Which of 16 crystals that contain tin has a maximum zone-centre phonon frequency without LO shift of 386.7 cm⁻¹, within 20.0 cm⁻¹? Candidates are calculated one at a time with MACE-MPA-0 in MACE.

The following table gives the known mean atomic mass of every candidate.

```
candidate,mean atomic mass (u)
Hf4Zn3SnO12 (Im-3),61
V3Cu3Sn2 (P-6m2),73
VSi2SnC2 (P3m1),42
Ba2SnPbO6 (C2/m),70
Si3Ge6Sn (Cm),64
In3Ag3SnSb (Pmm2),114
Ni4Ag2Au3Sn3 (P-3m1),116
Ti2SnPbO6 (Fm-3m),52
SrSi2Sn2 (P-3m1),76
KLaSnBiO6 (F-43m),60
Sr2ZrSnO6 (Pmm2),48
GeSn (I-4m2),96
Ba2ZrSnSe6 (P4/mmm),96
SiSn (R3m),73
Ca2HfSnO6 (Amm2),47
Ni2CuSn (Cmcm),75
```

The choice was guided by earlier results for crystals that contain tin, in which a higher mean atomic mass mostly comes with a lower maximum zone-centre phonon frequency without LO shift.

The first candidate is Ba2ZrSnSe6, with a maximum zone-centre phonon frequency without LO shift of 183.3 cm⁻¹. The value is below the target, and SrSi2Sn2, with a lower mean atomic mass of 76 u, is tried next. It gives 234.3 cm⁻¹. Because the result is too low, Si3Ge6Sn is calculated next, as its mean atomic mass of 64 u is lower. It gives 385.1 cm⁻¹. Si3Ge6Sn meets the target with 385.1 cm⁻¹.